# Targeting a given Fermi velocity within crystals that contain nickel

The question is which of 13 crystals that contain nickel has a Fermi velocity of 2.1 ×10⁵ m/s, within 0.2 ×10⁵ m/s. The Fermi velocity is calculated with PBEsol in SIESTA, one candidate at a time.

The following table collects the mean nearest-neighbour distance of each candidate from earlier calculations.

```
candidate           mean nearest-neighbour distance (Å)
Ni2TeSe (P-6m2)                                  2.5199
TaNi2Pb (Heusler)                                2.6803
Al3Ni (Cu3Au type)                               2.6868
MnFeNiPt (P4mm)                                  2.5277
AlNi2Ag (Heusler)                                2.5463
CoNiPt2 (P3m1)                                   2.5079
LiGa2Ni (Heusler)                                2.5315
NiAgAu2 (F-43m)                                  2.7128
NiSe (P4_2/mmc)                                  2.3036
TaInNi2 (Heusler)                                2.6399
Co2NiCu (Cm)                                     2.4261
ZnFe2Ni (P4/mmm)                                 2.4810
Li2InNi (F-43m)                                  2.6630
```

For crystals that contain nickel, earlier results link a larger mean nearest-neighbour distance with a higher Fermi velocity in most cases, which indicates where to look next.

LiGa2Ni comes first and gives 9.5 ×10⁵ m/s.

The value is too high, which points to a smaller mean nearest-neighbour distance. The next candidate, NiSe at 2.3036 Å, gives 1.9 ×10⁵ m/s.

This crystal is the one sought, which ends the search after two runs.